## What biaxial strain in the (11-20) plane gives CoIr (R-3m) the volume per atom we are after

The aim here is to find the biaxial strain in the (11-20) plane at which CoIr (R-3m) has a volume per atom of 12.48 Å³, give or take 0.02 Å³, using calculations with SevenNet-l3i5 in SevenNet. The calculations can only be run at a fixed set of settings, however: -2.4, -1.6, -0.8 and 0 %.

At 0 %, the starting point, the result is 12.72 Å³. At this point the value is too high. It is well established that stretching a crystal usually gives it more volume, so -1.6 % is the sensible next step. It gives 12.49 Å³. Close enough to the target of 12.48 Å³, that result ends the search.